This search looks for the thickness of a film with (111) faces that gives SrF2 (fluorite) a band gap of 8.431 eV, within 0.006 eV. All runs use HSE06@PBE in GPAW. Relaxation of the structures preceded these runs and used r2SCAN. Calculations can be done for 6.6, 9.9, 13.2 and 16.6 Å and for no other settings.

The first run is at 6.6 Å. It gives 8.329 eV.

An extreme setting was used for the first run. The value it gave was too low. The search can only move one way from there. 13.2 Å came next. It gave 8.435 eV. This is close enough. The search is complete after two runs.